**Worked exercise: finding the pressure that gives WMoN (R3m) a chosen lattice parameter c**

Exercise: find the pressure for which the lattice parameter c of WMoN (R3m) equals 14.8716 Å to within 0.0040 Å. We use PBEsol, as implemented in GPAW. Runs are possible only at the settings 0, 1.5, 3, 4.5 and 6 GPa.

Start with a run at 3 GPa. This gives 14.8517 Å.

We have a value that is too low. It is known that pressure usually shortens the lattice parameters. That points the search toward 0 GPa. With 0 GPa we obtain 14.8913 Å.

A linear estimate from the last two runs gives about 1.5 GPa. The nearest setting we can use is 1.5 GPa. There the value is 14.8713 Å.

That is close enough to 14.8716 Å. No further run is needed.